Calculations with r2SCAN+rVV10 in VASP are used, one candidate at a time, to find which of 12 crystals of space group P3m1 has a density of 9.39 g/cm³ to within 0.20 g/cm³.

Already known for all candidates, the mean atomic mass is collected in the table below.

```
candidate    mean atomic mass (u)
ScGe2SbS5                   52.48
BeHgS2                      68.43
Sn3C                        92.04
GaGeBi3Se7                 110.17
TaWTeSe3                   121.55
NbMo2Te4Se2                105.91
HfTiNbN3                    60.21
TiNbTeSe3                   84.21
ReMoSe2S2                   84.04
SnPBr                       76.53
ReWTeSe3                   122.43
Ta2Si4GeC5                  50.58
```

For crystals of space group P3m1, earlier results indicate that a higher mean atomic mass usually comes with a higher density. The search uses this as a guide.

1. The first candidate is ReMoSe2S2, with a density of 7.30 g/cm³.
2. Next comes GaGeBi3Se7, chosen for its higher mean atomic mass of 110.17 u because the last result was too low, and it yields 6.95 g/cm³.
3. Against the rule of thumb, GaGeBi3Se7 lands further from the target, which shows that mean atomic mass alone does not decide the outcome. The search goes on. To bring the value up, the next candidate is ReWTeSe3, whose mean atomic mass is higher at 122.43 u. The result is 9.42 g/cm³.

Here the tolerance is met, and this crystal is the one that was looked for.